I looked for a crystal among 12 crystals that contain fluorine with a density of 13.06 g/cm³, give or take 0.20 g/cm³. Each candidate was calculated in turn with PBE in VASP 6.6.1. For each candidate the mean atomic mass is already known and given here.

| candidate | structure | mean atomic mass (u) |
|---|---|---|
| DyBe2F2 | P-6m2 | 43.70 |
| Hf2SiOF2 | P4/mmm | 73.18 |
| Zn2PtF6 | Fm-3m | 48.87 |
| CrF2 | CdI2 type | 30.00 |
| TiBr2F | P6/mmm | 56.67 |
| TiBrF3 | cubic perovskite | 36.95 |
| DyMgF | Pmmn | 68.60 |
| La2AlF | P6/mmm | 80.95 |
| Sc2SiF2 | P-6m2 | 31.20 |
| WF | Cmcm | 101.42 |
| Zr2F | P4_2/nmc | 67.15 |
| Si4B5F | P4mm | 18.54 |

For crystals that contain fluorine, earlier results point to a pattern: a higher mean atomic mass usually comes with a higher density. That is what I went by here.

I started with La2AlF, which gives 5.41 g/cm³.

Since the result is below the target, I picked WF, with a higher mean atomic mass of 101.42 u. Its result is 12.95 g/cm³.

That is close enough to 13.06 g/cm³, so the search ends with this crystal.